Which pressure gives CdS (zinc blende) an elastic constant C12 of 93 GPa, within 2 GPa? Calculations with PBEsol in Quantum ESPRESSO 7.5 settle this. We pick the answer from 0, 2, 4 and 8 GPa, because those are the only settings we can run.

Our first run uses 0 GPa and returns 54 GPa. Our first run sits at an extreme setting, and its value comes out too low. Only settings on one side remain, so we try 2 GPa next, which gives 65 GPa. From the last two runs, a linear estimate gives about 7.1 GPa. The nearest setting we can use is 8 GPa, and it gives 93 GPa. With 93 GPa at 8 GPa, the search ends after three runs.